At which biaxial strain in the (001) plane does the density of Al2SiGeO7 (Cm) reach 3.850 g/cm³, within 0.007 g/cm³? We answer this with calculations using PBEsol in VASP 6.6.1. Settings in between cannot be run. The allowed settings are -2.25, -1.5, -0.75 and 0 %.

We start at -1.5 %. The result is 3.905 g/cm³.

The result so far is too high. We know that stretching a crystal usually lowers its density. So the next run uses -0.75 %. It gives 3.869 g/cm³.

The last change helped, but not enough. We go on to 0 %, which gives 3.833 g/cm³.

The settings -0.75 % and 0 % sit next to each other, and 3.850 g/cm³ lies between their results. The tolerance is not met by either. The nearest result is 3.833 g/cm³, from 0 %. A straight line through both results crosses 3.850 g/cm³ at about -0.35 %.